### A wanted band gap among crystals that contain germanium

Which of 10 crystals that contain germanium has a band gap of 0.895 eV, within 0.200 eV? The band gap is calculated with mBJ in VASP, one candidate at a time. Structural relaxation was done first, with PBEsol, and the calculations here were run on the resulting structures. Below, the candidates are listed with their known mean atomic masses.

| candidate | mean atomic mass (u) |
|---|---|
| CsGeI3 (R3m) | 117.2 |
| Ge2SiN4 (spinel) | 32.8 |
| ZrGe2SnO6 (Fm-3m) | 45.1 |
| Ge2SiN4 (P2_1/m) | 32.8 |
| SiGeSnN4 (Cm) | 39.4 |
| HfZn2GeO6 (R3) | 47.8 |
| GeSnO4 (Pmn2_1) | 42.6 |
| HfSi2GeO8 (Pmm2) | 36.3 |
| SiGe (Pmma) | 50.4 |
| Li2GeO3 (Cmc2_1) | 22.4 |

In previous results for crystals that contain germanium, the band gap is mostly smaller when the mean atomic mass is higher. That trend guides which candidate to try.

Candidate 1 is CsGeI3. The calculation gives 0.597 eV. Since the value lies below the target, we take SiGe, whose mean atomic mass is lower at 50.4 u. Its result is 1.030 eV. That matches the target 0.895 eV within the tolerance, and the search ends after two runs.